**Finding the biaxial strain in the (0001) plane at which Si2GeSn (P3m1) has the wanted mean nearest-neighbour distance**

At which biaxial strain in the (0001) plane does Si2GeSn (P3m1) reach a mean nearest-neighbour distance of 2.4724 Å, within 0.0010 Å? We settle this with PET-OMat-S calculations done in UPET. Only the settings -4.5, -3, -1.5 and 0 % are available for runs.

Our first calculation was done at 0 %. It gives 2.4750 Å. Our current value was too high. Physics helps here: stretching a crystal usually moves its atoms apart. That fixes the side of the next setting, -1.5 %, and the run there gave 2.4719 Å. The value is within the tolerance, and we stopped the search at this point, after two runs in total. If we interpolate between the runs, the setting for exactly 2.4724 Å comes out near -1.26 %.